### Finding the strain along [11-20] under uniaxial stress that gives Ga2TeSe (P-6m2) a chosen uniaxial stress

The question is at which strain along [11-20] under uniaxial stress the uniaxial stress of Ga2TeSe (P-6m2) reaches -1.24 GPa, within 0.20 GPa. Calculations with PBE+D3(BJ) in GPAW answer it. Only the settings -2, -1, +1 and +2 % are available for runs.

The first run, at -1 %, gives -0.76 GPa.

It is known that more stretching needs more tensile stress. The value reached so far is too high. The next run therefore uses -2 %. Its result is -1.58 GPa.

Between -2 % and -1 % there is no further setting. Their results enclose the target of -1.24 GPa. Each misses the tolerance. The best available result is -1.58 GPa, from -2 %. Interpolating linearly gives about -1.6 % for the target.